Using PBEsol in VASP, we compute the density of 9 crystals of space group Cmmm one by one until a candidate reaches 5.7 g/cm³ within 0.2 g/cm³. The table below lists the mean atomic mass, which we know in advance for all candidates.

| candidate | mean atomic mass (u) |
|---|---|
| Ta2NbVO8 | 53 |
| TiMo | 72 |
| ZrTi2N | 50 |
| ZrTiSi2 | 49 |
| CoCuO4 | 31 |
| CsAsCl4 | 58 |
| TaFeSe2O2 | 71 |
| Mn2NiPt | 91 |
| CaMgC4 | 19 |

Earlier results for crystals of space group Cmmm show that those with a higher mean atomic mass mostly have a higher density, and this guides the choice of candidates.

We start with ZrTiSi2 and obtain a density of 5.1 g/cm³.

To bring the value up, we move to Ta2NbVO8, which has a higher mean atomic mass (53 u). Its result is 7.7 g/cm³.

A lower mean atomic mass should lower the result, so we calculate ZrTi2N, with 50 u, and find 5.7 g/cm³.

This crystal is therefore the one we look for, and the search ends.